PBE calculations in VASP, one candidate at a time, are used to find which of 12 crystals of space group P4/nmm has a mean nearest-neighbour distance of 2.49 Å to within 0.03 Å. Candidates with their known mean atomic mass:

```
candidate	mean atomic mass (u)
LuClO	75.47
TaNiGe	104.09
FeMo	75.90
Bi	208.98
WSiAs	95.62
GdCuAs2	92.66
LaMgBN	47.01
ZrAg	99.55
ZrSnTe	112.51
BaZnNF	58.93
LaIr2Si2	115.90
BaSrScNbO6	45.88
```

For crystals of space group P4/nmm, earlier results link mean atomic mass and mean nearest-neighbour distance: where the mean atomic mass is higher, the mean nearest-neighbour distance is mostly larger as well. This sets the order of the search.

The search starts at LaIr2Si2, which gives a mean nearest-neighbour distance of 2.61 Å. Too high. ZrAg, whose mean atomic mass is 99.55 u, is lower in mean atomic mass and gives 2.93 Å. The result for ZrAg moved away from the target, against the rule of thumb. Mean atomic mass is not all that counts. The search continues. To bring the value down, BaSrScNbO6 is chosen for its lower mean atomic mass (45.88 u). Result: 2.17 Å. From the last two results on a straight line, the target lies at about 68.48 u in mean atomic mass. The run on LuClO (75.47 u) gives 2.47 Å. This crystal is the one that was looked for, and the search ends.